Among 11 crystals of space group P-3m1, the one with a formation energy of -2.8795 eV/atom, within 0.0700 eV/atom, is sought. Candidates are calculated one after another with LDA, using VASP.

For each candidate, the mean nearest-neighbour distance has been determined in earlier calculations:

| candidate | mean nearest-neighbour distance (Å) |
|---|---|
| Sc2GaInO6 | 2.044 |
| BaPb2Bi2 | 3.219 |
| InCuI4 | 2.881 |
| TaNb2CN2 | 2.177 |
| Ta2NbP3 | 2.495 |
| In3Rh2 | 2.687 |
| Y2InN3 | 2.371 |
| Zr2TiN3 | 2.194 |
| TiMo3N4 | 2.131 |
| Al2InN3 | 2.098 |
| Al2Ge2Te5 | 2.813 |

In selecting candidates, use was made of the observation that crystals of space group P-3m1 with a larger mean nearest-neighbour distance mostly have a higher formation energy, according to earlier results.

Starting with Al2InN3, the calculated value is -0.9687 eV/atom. To lower the result, a candidate with a smaller mean nearest-neighbour distance is selected: Sc2GaInO6 (2.044 Å), giving -2.8366 eV/atom. As the result lies within the tolerance, the search ended with this crystal.